The task is to find, among 8 crystals that contain vanadium, a crystal whose formation energy is -0.43 eV/atom to within 0.10 eV/atom. Each candidate is calculated separately using the unnamed plane-wave code with r2SCAN. The table below gives the volume per atom of each candidate, as known from earlier calculations.

```
candidate         volume per atom (Å³)
ZrTiV2Si4 (Pmm2)                14.964
ZrTi2VSi8 (Amm2)                14.507
V2Ga (I4/mmm)                   13.692
KBaV2O6 (Fm-3m)                 11.475
K2TaVO6 (Fm-3m)                 11.752
NbVSi (P3m1)                    16.005
VW (Fd-3m)                      14.571
VWCN (P3m1)                      9.576
```

To choose the next candidate, I relied on earlier results for crystals that contain vanadium: in these, a larger volume per atom mostly comes with a higher formation energy. The first calculation, for K2TaVO6, gives -2.61 eV/atom. Since the result is too low, I moved to NbVSi, whose volume per atom is larger at 16.005 Å³. The result is 0.03 eV/atom. Drawing a straight line through the two latest results suggests a volume per atom of roughly 15.264 Å³. The closest remaining crystal is ZrTiV2Si4, at 14.964 Å³, which yields -0.42 eV/atom. This is the crystal I was looking for, so the search ends after three runs.